The target is a minimum direct gap of 1.550 eV for PtSeS (single layer), within 0.007 eV, and the setting to find is the biaxial strain in its plane. The runs used PBE in FLEUR. Before these calculations, the structures were relaxed with PBEsol, a different method. Settings other than -0.8, 0, +0.8 and +1.6 % cannot be run.

I started at 0 %, which gives 1.661 eV. The value lies above the target. To learn which way to go, a second run was made at +1.6 %, giving 1.554 eV. This meets the target of 1.550 eV within the tolerance, and the search stops after two runs.